This section searches 14 crystals that contain oxygen for a band gap of 3.818 eV, with a tolerance of 0.100 eV. The band gap is calculated for each candidate in turn, with r2SCAN+D3(BJ) in VASP 6.6.1. Structural relaxation was done beforehand with PBEsol, a different method from that of the calculations themselves. The mean atomic mass of each candidate is already known and is listed below:

| candidate | structure | mean atomic mass (u) |
|---|---|---|
| KSbO3 | R-3 | 41.8 |
| SrCaO2 | P-6m2 | 39.9 |
| GaIn3Cu4O8 | P2/m | 49.8 |
| AlInCu2O4 | C2/m | 41.6 |
| GeO2 | P3_221 | 34.9 |
| GaInO3 | Cm | 46.5 |
| CsLiH2O2 | Pm | 29.0 |
| GeO2 | C2 | 34.9 |
| Mg2ZnCdO4 | Amm2 | 36.3 |
| MgZnO2 | Pmn2_1 | 30.4 |
| Li2O | antifluorite | 10.0 |
| SiGeO4 | I4_1md | 27.5 |
| Ba2GeSnO6 | P4/mmm | 56.2 |
| GaAgSO | Pmm2 | 56.4 |

Earlier results for crystals that contain oxygen show that those with a higher mean atomic mass mostly have a smaller band gap. This guides the choice of the next candidate.

The calculation for Ba2GeSnO6, the first candidate, gives 0.683 eV. The value falls short of the target. Next is MgZnO2, which has a lower mean atomic mass (30.4 u), and it gives 2.369 eV. The result is below the target. The next candidate, SiGeO4, has a lower mean atomic mass of 27.5 u and gives 3.804 eV. This meets the target: SiGeO4 gives 3.804 eV. In all, three runs were needed.